# AlAsO4 (P3_121): the biaxial strain in the (0001) plane required for a given minimum direct gap

What biaxial strain in the (0001) plane brings the minimum direct gap of AlAsO4 (P3_121) to 5.473 eV, within 0.006 eV? This was settled by calculations with HSE03, using VASP 6.6.1. Before these calculations, the structures were relaxed with PBE. The settings at which runs are possible are limited to 0, +1, +2 and +3 %.

A value of 5.486 eV was obtained from the first run, at 0 %.
Since the first run already used an extreme setting and its value came out too high, the search could only continue in one direction. The next run was made at +2 %, which gave 5.427 eV.
Since the target falls between the results at 0 % and at +2 %, +1 % was taken next, lying between them. It gave 5.458 eV.
The search ended without a suitable setting. The results for 0 % and +1 %, which are neighbours among the available settings, enclose the target of 5.473 eV, yet both lie outside the tolerance. 0 % comes closest, at 5.486 eV, and linear interpolation between the two gives about +0.5 % for the target.